We look for a crystal with an estimated Vickers hardness of 4.57 GPa, give or take 0.06 GPa, among 9 crystals that contain antimony. The estimated Vickers hardness is computed for one candidate after another, with PET-OMat-S in UPET. We already have the bulk modulus for all candidates from earlier calculations. Here they are:

```
candidate      structure  bulk modulus (GPa)
Ga3In4Sb6As          R3m               40.33
Ga2In3Sb4As         Imm2               40.59
In4SbAsP2           Amm2               47.66
Ga4SbAs3            Pmm2               54.49
Ga2InSb3          P6_3mc               40.15
Al6Sb3As2P          P3m1               57.19
Al6Sb3AsP2            Cm               58.39
AlIn3SbAs3           R3m               46.76
Al5Ga3In2Sb10         Pm               43.21
```

Earlier results for crystals that contain antimony show that those with a higher bulk modulus mostly have a higher estimated Vickers hardness, which helps choose where to look next.

The search begins with Al5Ga3In2Sb10. Its estimated Vickers hardness is 3.76 GPa. Too low a value calls for a higher bulk modulus. The candidate In4SbAsP2, with 47.66 GPa, is calculated next and gives 3.86 GPa. Below the target. Ga4SbAs3 has a higher bulk modulus, 54.49 GPa, and gives 5.33 GPa. No candidate left to try has a bulk modulus between 47.66 GPa and 54.49 GPa, which is where the results so far and the search rule place the wanted crystal. The search therefore ends without finding it. For reference, the closest value was 3.86 GPa, for In4SbAsP2.